The question addressed here is at which strain along [111] under uniaxial stress the density of HfC (zinc blende) reaches 10.077 g/cm³, within 0.005 g/cm³, and calculations with VASP at the PBEsol level are used to answer it. Only the settings -1.2, 0, +1.2 and +2.4 % are accessible to the calculations, which restricts the comparison to these points.

The search begins at 0 %, where the result is 10.154 g/cm³. The result so far was too high, and since stretching a crystal usually lowers its density, the next run used +1.2 %, which gave 10.118 g/cm³. Drawing a straight line through the last two points suggests roughly +2.6 %, so the run is made at the nearest setting, +2.4 %, which yields 10.079 g/cm³. Since this meets the target of 10.077 g/cm³ within the tolerance, the search ended here, having required three runs in all.

All of the runs mentioned in this section appear in the table below, listed in the order they were performed.

```
strain (%)  density (g/cm³)
0                    10.154
1.2                  10.118
2.4                  10.079
```